A search over crystals that contain cadmium for a given transverse speed of sound

Which of 13 crystals that contain cadmium has a transverse speed of sound of 2.020 km/s, within 0.050 km/s? The transverse speed of sound is calculated for one candidate at a time, with PET-OMAD-S in UPET 0.3.1. The table below lists the volume per atom of every candidate, taken from earlier calculations.

| candidate | structure | volume per atom (Å³) |
|---|---|---|
| CsCdSb | P4/nmm | 35.264 |
| Cd4Te3Se | P-4m2 | 32.641 |
| CdSiAs2 | I-42d | 23.740 |
| Sc2ZnCd | Heusler | 19.669 |
| Cd4Se3S | P-43m | 27.258 |
| ZnCd2HgS4 | P-4m2 | 23.384 |
| Cd3Au | Cu3Au type | 19.057 |
| Zn4Cd6TeSe3S6 | P1 | 24.099 |
| CdHgTeSe | P3m1 | 31.373 |
| Cd3SnTe4 | P4/mmm | 27.858 |
| Be4CdS5 | R3m | 15.996 |
| Tl2CdSnSb4 | Cm | 35.352 |
| ZnCdSeS | P3m1 | 23.469 |

Earlier results for crystals that contain cadmium show that those with a larger volume per atom mostly have a lower transverse speed of sound. This guides the choice of the next candidate. The search opens with Cd4Se3S. Its transverse speed of sound is 1.629 km/s. Too low. We move to a smaller volume per atom and take CdSiAs2, whose volume per atom is 23.740 Å³. The result is 2.481 km/s. The last two results indicate, by a linear estimate, a volume per atom of roughly 25.644 Å³. Among those left, Zn4Cd6TeSe3S6 with 24.099 Å³ is nearest, and its result is 2.007 km/s. This agrees with the target of 2.020 km/s within the tolerance, which identifies the crystal sought after three runs.